## Finding the biaxial strain in the (110) plane at which CdTe (rock salt) has the desired Fermi velocity

At what biaxial strain in the (110) plane does the Fermi velocity of CdTe (rock salt) reach 5.09 ×10⁵ m/s, within 0.01 ×10⁵ m/s? This is determined by calculations with r2SCAN in GPAW 26.7.0. The available settings are limited to -1.5, -0.75, 0, +0.75 and +1.5 %, and no runs can be made at other values.

The first run, at 0 %, gives 5.16 ×10⁵ m/s. The result exceeds the target. To find which way to go, a further run is made at −1.5 %, which gives 5.21 ×10⁵ m/s. Drawing a straight line through the last two results places the target at about +2.10 %. The run is made at +1.5 %, the nearest setting, and gives 5.06 ×10⁵ m/s. From a straight line through the last two points, about +0.90 % is expected to meet the target. The nearest setting is +0.75 %, and it gives 5.09 ×10⁵ m/s. The target is 5.09 ×10⁵ m/s, and this result falls within the tolerance. The search ends after four runs.

For reference, the runs are collected in the following table in the order carried out.

| strain (%) | mean Fermi velocity (×10⁵ m/s) |
|---|---|
| 0 | 5.16 |
| −1.5 | 5.21 |
| 1.5 | 5.06 |
| 0.75 | 5.09 |